Which of the crystals that contain zinc reaches a wanted density

Here I try to find, out of 15 crystals that contain zinc, one whose density is 5.74 g/cm³ within 0.10 g/cm³. Each candidate is calculated separately with PBEsol+U in Quantum ESPRESSO 7.5.

The mean atomic mass of each candidate is already known and is listed below.

| candidate | structure | mean atomic mass (u) |
|---|---|---|
| ZnCd3S4 | P-43m | 66.36 |
| ZnCd3Te2S2 | Cmm2 | 90.24 |
| Mg2ZnHgTe3S | Pmm2 | 91.18 |
| Mg4ZnO5 | I4/m | 24.26 |
| Mg4ZnSe5 | I4/m | 55.75 |
| InGaZnO4 | R3m | 44.85 |
| Zn2SeS | P-4m2 | 60.45 |
| TiZnF6 | R-3 | 28.40 |
| Zn4Se3S | P-43m | 66.31 |
| HgZnTe2 | P3m1 | 130.29 |
| ZnO | wurtzite | 40.69 |
| ZnAlSbSe | R3m | 73.27 |
| ZnCd3Te4 | P-43m | 114.13 |
| MgZnO2 | P-4m2 | 30.42 |
| ZnHgSe2 | P3m1 | 105.98 |

Among crystals that contain zinc, those with a higher mean atomic mass have mostly shown a higher density in earlier results. I relied on this when selecting candidates.

For Mg4ZnSe5, the first candidate, I get 4.66 g/cm³. To bring the value up, I pick Mg2ZnHgTe3S, with a higher mean atomic mass (91.18 u), and get 5.16 g/cm³. Too low, so next comes ZnCd3Te4 with a higher mean atomic mass of 114.13 u, giving 5.79 g/cm³. So this crystal is the one I was looking for, found after three runs.